### Selecting from crystals of space group Pm-3m by band gap

Among 8 crystals of space group Pm-3m, we seek one with a band gap of 2.60 eV (within 0.10 eV). Candidates are calculated singly, with RPBE in SIESTA, until one meets this. The geometries were not relaxed with the method used here but beforehand with PBEsol. For each candidate we already know the mean atomic mass, as listed below.

<table>
<tr><th>candidate</th><th>mean atomic mass (u)</th></tr>
<tr><td>Zr3TiO8</td><td>37.5</td></tr>
<tr><td>Li8SeO3</td><td>15.2</td></tr>
<tr><td>Li8Se3O</td><td>25.7</td></tr>
<tr><td>Zr3HfO8</td><td>48.3</td></tr>
<tr><td>Zr3SnO8</td><td>43.4</td></tr>
<tr><td>Nb3MoN4</td><td>53.8</td></tr>
<tr><td>Al3InSb4</td><td>85.4</td></tr>
<tr><td>TiNb3N4</td><td>47.8</td></tr>
</table>

Within crystals of space group Pm-3m, earlier calculations suggest that a higher mean atomic mass usually comes with a smaller band gap. That tendency guides which candidate is tried next.

The search begins with Zr3SnO8, for which the calculation gives 0.49 eV. Since the value falls short of the target, the next candidate should have a lower mean atomic mass. This is Li8SeO3, at 15.2 u, which yields 2.71 eV. The result is above the target. We therefore move to a higher mean atomic mass and take Li8Se3O (25.7 u), which gives 2.54 eV. This crystal meets the requirement, and the search is complete.